## Finding the shear strain between [110] and [001] that gives FeO (rock salt) a chosen Fermi velocity

At which shear strain between [110] and [001] does the Fermi velocity of FeO (rock salt) reach 3.00 ×10⁵ m/s, within 0.01 ×10⁵ m/s? We answer this with PW91 calculations in FLEUR. All structures enter these calculations after a prior relaxation with PBEsol. The setting must come from the list 0, +1.5, +3 and +4.5 %, as these are the only values at which a run is possible.

We begin at 0 % and obtain 3.15 ×10⁵ m/s. With the first run at the outermost setting and its value too high, all remaining settings lie on a single side. The calculation therefore continues with +3 %, which yields 3.06 ×10⁵ m/s.

Drawing a straight line through the last two results, we expect the target at about +5.0 %. The nearest setting we can use is +4.5 %, which yields 3.00 ×10⁵ m/s. Here the result reaches the target of 3.00 ×10⁵ m/s within the tolerance, and the search ends.